# Si7C3 (Imm2): finding the pressure that gives the wanted volume per atom

Here we look for a pressure that brings the volume per atom of Si7C3 (Imm2) to 11.810 Å³. The tolerance is 0.100 Å³. The runs use PET-OMat-S in UPET. The calculations can be done at 0, 4, 8 and 16 GPa. No other settings are available.

At 0 GPa, the first run gives 14.467 Å³. The last value was too high. Since pressure lowers the volume per atom, the right move is toward 8 GPa. The result there is 13.644 Å³. Good direction, but we need more. At 16 GPa the result is 11.851 Å³. That falls within the tolerance. We are done after three runs.

Here are all the runs from above, in the order in which they were done.

<table>
<tr><th>pressure (GPa)</th><th>volume per atom (Å³)</th></tr>
<tr><td>0</td><td>14.467</td></tr>
<tr><td>8</td><td>13.644</td></tr>
<tr><td>16</td><td>11.851</td></tr>
</table>